# The ionisation energy of films with (11-20) faces that contain fluorine: a screening

Which of 13 films with (11-20) faces that contain fluorine has an ionisation energy of 8.1 eV, within 0.2 eV? We calculate the ionisation energy with PBE in Quantum ESPRESSO 7.5, one candidate at a time. The following table collects the band gap of the candidates, as earlier calculations give it.

| candidate | crystal structure | film | band gap (eV) |
|---|---|---|---|
| HfAlN2F(11-20) | P-6m2 | 11.6 Å | 0.594 |
| RbKGeF6(11-20) | P3m1 | 8.8 Å | 5.269 |
| Pb2PF(11-20) | R-3m | 8.3 Å | 0.423 |
| KCaCO3F(11-20) | P-6m2 | 5.2 Å | 3.860 |
| Cs2HF(11-20) | R-3m | 4.4 Å | 2.390 |
| Sr4N2ClF(11-20) | – | 8 Å, Cl at the surface | 0.723 |
| KYF4(11-20) | R-3m | 6.0 Å | 6.239 |
| Sr4BrN2F(11-20) | – | 8 Å, Br at the surface | 0.769 |
| CsSbF6(11-20) | R-3 | 12.2 Å | 5.006 |
| SrPbF4(11-20) | R-3m | 4.2 Å | 5.191 |
| Li2HfF6(11-20) | P-31m | 10.1 Å | 4.776 |
| BaCaF4(11-20) | R-3m | 4.2 Å | 5.710 |
| Ca2ClF3(11-20) | R3m | 3.9 Å | 5.300 |

Among films with (11-20) faces that contain fluorine, a larger band gap mostly goes with a higher ionisation energy, as earlier results show. The search uses this to choose its candidates.

Starting with KCaCO3F(11-20), we find an ionisation energy of 5.6 eV.

Too low, so we pick a crystal with a larger band gap, namely KYF4(11-20) at 6.239 eV. It yields 8.2 eV.

So the search ends here, with the crystal it looks for.